Search for a target transverse speed of sound among crystals of three elements

Calculations with SevenNet-0 in SevenNet, made for one candidate at a time, are used to identify which of 11 crystals of three elements has a transverse speed of sound of 2.03 km/s, within 0.05 km/s.

For each candidate, the volume per atom is known from earlier calculations and is given here.

| candidate | volume per atom (Å³) |
|---|---|
| AlInO3 (R-3c) | 10.330 |
| SnPb2O6 (C2/m) | 13.608 |
| Ta3Al3C5 (P6_3/mmc) | 11.475 |
| V6AlSn (Pm-3) | 14.618 |
| Ga2AsP (R3m) | 22.193 |
| AlCo2Mo (P4/mmm) | 12.286 |
| NbNiSi (P4_222) | 15.591 |
| HfTiN2 (Pmmn) | 10.728 |
| HfZn3Ga3 (R-3m) | 18.336 |
| MnFe2Pt (P3m1) | 12.850 |
| Ba3Sn2O7 (I4/mmm) | 16.100 |

Among crystals of three elements, a larger volume per atom has mostly gone with a lower transverse speed of sound in earlier results. The choice of candidate follows this. For the first candidate, AlCo2Mo, the transverse speed of sound comes out as 2.22 km/s. Since the result exceeds the target, the next candidate is MnFe2Pt, with a larger volume per atom of 12.850 Å³. Its result is 2.10 km/s. A larger volume per atom is needed after this high result, and SnPb2O6, at 13.608 Å³, is calculated next, giving 2.06 km/s. With this value inside the tolerance, the search is complete after three runs.